Goal: find the biaxial strain in the (10-10) plane at which the mean nearest-neighbour distance of SiSn7 (P3m1) reaches 2.734 Å, within 0.002 Å. Calculations with PBEsol in VASP 6.6.1 answer this. The settings open to us are limited to -0.75, 0, +0.75 and +1.5 %.

First run at 0 % gives 2.740 Å. Stretching a crystal usually moves its atoms apart. With the current value too high, that points to -0.75 %, which gives 2.730 Å. No setting meets the target of 2.734 Å. The results of -0.75 % and 0 %, neighbouring settings, lie on either side of it, but neither is within the tolerance. Closest is -0.75 %, with 2.730 Å. A straight line between the two results reaches 2.734 Å at about -0.45 %.